### Locating a target in-plane Young's modulus within single layers

This search determines which of 16 single layers reaches an in-plane Young's modulus of 28 N/m within 2 N/m. The in-plane Young's modulus is obtained with PET-OMat-S in UPET, for one candidate per run. For each candidate, the mean nearest-neighbour distance from earlier calculations is as follows.

| candidate | mean nearest-neighbour distance (Å) |
|---|---|
| SnI2 | 3.223 |
| ZrS2 | 2.574 |
| TiSe2 | 2.565 |
| As | 2.512 |
| AlGa5Se3S3 | 2.414 |
| AlN | 1.804 |
| Pb2SeS | 2.759 |
| SiGeCS | 1.973 |
| SnBiSbS4 | 2.790 |
| Bi2Se3 | 2.925 |
| GeSe2 | 2.588 |
| ZrSnTe4 | 2.926 |
| TiS2 | 2.430 |
| HfS2 | 2.552 |
| HfSe2 | 2.686 |
| ZrSnS4 | 2.574 |

For single layers, earlier results indicate that mean nearest-neighbour distance and in-plane Young's modulus mostly move in opposite directions: a larger mean nearest-neighbour distance goes with a lower in-plane Young's modulus. This relation is used to select candidates.

Starting with TiSe2, the calculation yields an in-plane Young's modulus of 56 N/m. The value is too high. Bi2Se3, with its larger mean nearest-neighbour distance of 2.925 Å, is calculated next and yields 50 N/m. To lower the result, SnI2 is chosen, whose mean nearest-neighbour distance is larger (3.223 Å). Its value is 14 N/m. The value is too low. ZrSnTe4, with its smaller mean nearest-neighbour distance of 2.926 Å, is calculated next and yields 28 N/m. This crystal is the one sought, and the search ends.